**Search over biaxial strain in the (001) plane for a set volume per atom of AlGaInP3 (Imm2)**

Search for the biaxial strain in the (001) plane that brings the volume per atom of AlGaInP3 (Imm2) to 23.1 Å³, within 0.1 Å³, using PBE calculations in Quantum ESPRESSO. We are restricted to -2, -1, 0, +1 and +2 %. Any other setting cannot be run.

Starting at 0 % gives 22.6 Å³. As the value is too low and stretching a crystal usually gives it more volume, the search moves to +2 %. This gives 23.1 Å³. Inside the tolerance, so search finished. Total: two runs.